Using PBEsol in VASP 6.6.1, candidates from 10 crystals that contain germanium are calculated one after the other until one has an effective electron mass within 0.02 mₑ of 4.26 mₑ.

From earlier runs, the band gap of each candidate is as follows.

| candidate | structure | band gap (eV) |
|---|---|---|
| Mg4SiGe2SnO12 | P1 | 0.62 |
| K6Au2Si3Ge5 | Pm | 0.59 |
| GePbC2 | P-4m2 | 0.43 |
| SiGe5Sn3C9 | P31m | 1.12 |
| Sr2MgGe2O7 | P-42_1m | 3.64 |
| Zr2SiGe3N8 | Cm | 1.08 |
| Y2Ge2O7 | C2/m | 4.03 |
| TiSi2GeO8 | P3m1 | 4.43 |
| Hf3Si2Ge2SnO16 | Pmm2 | 1.74 |
| SiGeSeS3 | P1 | 1.88 |

Among crystals that contain germanium, a larger band gap has mostly gone with a larger effective electron mass in earlier results, so the choice is made with that in mind.

1. A first calculation on Sr2MgGe2O7 returns 0.40 mₑ.
2. The result lies below the target, so the search moves to a larger band gap. TiSi2GeO8, at 4.43 eV, gives 4.25 mₑ.

Close enough to 4.26 mₑ. This crystal is the one, found after two runs.